### A search over biaxial strain in the (0001) plane for the wanted maximum zone-centre phonon frequency without LO shift of SiC (P6_3mc)

The goal is a maximum zone-centre phonon frequency without LO shift of 881.33 cm⁻¹ for SiC (P6_3mc), within 2.00 cm⁻¹. We look for the biaxial strain in the (0001) plane that gives it. The runs use PBE in VASP. The catch is that runs exist for 0, +1.5, +3 and +4.5 % and for nothing in between.

Start with +4.5 %. The value comes out at 859.31 cm⁻¹. At the extreme setting used first, the computed value is too low. The remaining settings lie on a single side, and +3 % is taken next. It gives 869.17 cm⁻¹.

The last two runs define a straight line. That line reaches the target around +1.2 %. So we go to +1.5 %, which gives 880.72 cm⁻¹. That is close enough to the target. The search took three runs.